**The formation energy of crystals of space group Cmcm that contain nitrogen and the search for a target value**

The aim is to find which of 12 crystals of space group Cmcm that contain nitrogen has a formation energy of −1.252 eV/atom, within 0.070 eV/atom. The formation energy is calculated for one candidate at a time with PBE in VASP. Values of volume per atom from earlier calculations are collected for all candidates in the following table.

| candidate | volume per atom (Å³) |
|---|---|
| Nb3N5 | 12.963 |
| InCd2N | 20.791 |
| Zn2InN | 16.990 |
| Ca2InN | 22.452 |
| YScInN3 | 13.199 |
| YSc2In2N5 | 12.866 |
| Zr3BiN | 19.214 |
| Sc3AlInN5 | 11.316 |
| BaCaZnN2 | 19.873 |
| Zr2HfCN2 | 12.291 |
| VPb3N3 | 19.136 |
| InPb2N | 24.150 |

Among crystals of space group Cmcm that contain nitrogen, a larger volume per atom has mostly come with a higher formation energy in earlier results. The search used this to decide which candidate to try.

The first calculation, for Nb3N5, gives −0.904 eV/atom. The result is above the target, so we choose a crystal with a smaller volume per atom, namely Sc3AlInN5 (11.316 Å³). It gives −1.221 eV/atom. The result matches the target of −1.252 eV/atom within the tolerance, so this crystal is the one sought.